The pressure is sought at which the mean nearest-neighbour distance of HfAl2PbO6 (I-42m) comes to 1.942 Å (tolerance 0.002 Å). Method: PBEsol in VASP. Runs are possible only at 0, 5, 10 and 20 GPa.

The first run, at 0 GPa, gives 1.992 Å. Value too high. Since pressure usually brings the atoms closer together, next: 10 GPa, giving 1.965 Å.

Drawing a straight line through the last two results gives roughly 18.5 GPa. The closest setting, 20 GPa, yields 1.943 Å. This matches 1.942 Å within the tolerance. The search ends after three runs.